**Searching crystals of two elements for a target volume per atom**

Which of 10 crystals of two elements has a volume per atom of 20.2 Å³, within 0.6 Å³? We calculate the volume per atom for one candidate at a time, with PBE in VASP. The mean atomic mass of every candidate is already known. The table lists it.

| candidate | structure | mean atomic mass (u) |
|---|---|---|
| In2Ge | P6_3/mmc | 100.8 |
| Ge5F | Cmmm | 63.7 |
| AlC5 | P6/mmm | 14.5 |
| Be3H | Pm | 7.0 |
| ZnS3 | P6_3/mcm | 40.4 |
| ZnO | I4_1md | 40.7 |
| Sc4Mo | P-3m1 | 55.2 |
| Ga3O2 | P-3m1 | 48.2 |
| Be3Se4 | I-42m | 49.0 |
| CsNi | P6_3/mmc | 95.8 |

We draw on earlier results for crystals of two elements. In these, a higher mean atomic mass mostly means a larger volume per atom. That steers the choice.

We start with Be3H. The result is 7.9 Å³.

The result lies below the target. The next candidate needs a higher mean atomic mass. We take ZnS3 (40.4 u) and get 17.3 Å³.

The last two results give a linear estimate: a mean atomic mass of about 50.7 u. We take Be3Se4, at 49.0 u, as the nearest remaining candidate. It gives 19.3 Å³.

The linear estimate gives a mean atomic mass of about 52.9 u. Of the crystals left, Sc4Mo lies nearest, at 55.2 u. We get 22.5 Å³.

We stop the search after four runs. The results and the rule behind the search say that the wanted crystal should have a mean atomic mass between 49.0 u and 55.2 u. None of the untried candidates lies there. Among the crystals tried, Be3Se4 comes closest, at 19.3 Å³.